Finding the strain along [110] under uniaxial stress that gives BaBrF (P4/nmm) the wanted minimum direct gap

The task is to find out at which strain along [110] under uniaxial stress the minimum direct gap of BaBrF (P4/nmm) equals 5.01 eV, within 0.01 eV, using calculations with TPSS in VASP 6.6.1. A different method, PBEsol, was used earlier to relax the crystal structures. For this question, the runs are limited to -2.4, -1.2, 0, +1.2 and +2.4 %. Other settings cannot be computed here.

Our first run is at 0 %. It gives 4.95 eV. Too low. To see which way the value moves, we need a second run, this time at -2.4 %. It gives 4.85 eV. Following a straight line through the last two runs, the target should be at about +1.4 %. So we try +1.2 %, the nearest available setting, and get 4.98 eV. The linear estimate from the last two runs is about +2.0 %. The closest setting we can use is +2.4 %, which gives 5.01 eV. That meets the target: at +2.4 %, the value is 5.01 eV. We needed four runs to get here.